Finding the pressure that gives Cu (fcc) the wanted mean nearest-neighbour distance

Which pressure gives Cu (fcc) a mean nearest-neighbour distance of 2.485 Å, within 0.003 Å? Calculations with r2SCAN+D3(BJ) in GPAW will tell us. Here the choice is fixed in advance: a run is possible at 0, 4, 8 and 16 GPa and at no other setting.

At 0 GPa, the first calculation comes out at 2.519 Å.
With the value too high, and given that pressure usually brings the atoms closer together, the next setting to try is 4 GPa. It gives 2.501 Å.
From a linear estimate based on the last two runs, the target should be near 7.6 GPa, so the next run is at 8 GPa, the nearest available, giving 2.484 Å.
That is within the tolerance, so we stop.